We want the pressure at which WMoO4 (Cm) has a volume per atom of 11.223 Å³, give or take 0.030 Å³. To find it we run PBE+D3(BJ) calculations with GPAW. What we have to work with is a fixed set of settings, namely 0, 1, 2, 3 and 4 GPa.

First we try 0 GPa. That gives 11.423 Å³.

The value so far is too high, and since pressure lowers the volume per atom, the next setting to try is 2 GPa, which gives 11.069 Å³.

Following a straight line through the last two results lands us near 1.1 GPa. Running at the closest setting, 1 GPa, we get 11.226 Å³.

That is within the tolerance of the target, so the search stops here.